The question is at which pressure the lattice parameter c of Fe2SiGe (P2_1) reaches 4.549 Å, within 0.002 Å. This can be answered with calculations using PBE in VASP. The set of settings is fixed at 0, 1.5, 3 and 4.5 GPa, and runs outside that set are not possible.

The first calculation is at 0 GPa and yields 4.575 Å.

So far the result is too high, and because pressure usually shortens the lattice parameters, the search moves to 3 GPa. That run gives 4.550 Å.

That is within tolerance of the target, so the search stops here.